Calculations with PBEsol, performed in Quantum ESPRESSO, are used to locate the biaxial strain in the (110) plane at which NaMnAs (P4/nmm) has a maximum atomic spin moment of 3.212 μB, within 0.006 μB. Within this study, a crystal can be computed at -2.4, -1.2, 0, +1.2 and +2.4 % only.

Starting at 0 % gives a value of 3.282 μB.

The value exceeds the target. Since one point alone gives no direction, a further run follows at -2.4 %, yielding 3.215 μB. The result falls within the tolerance, which concludes the search.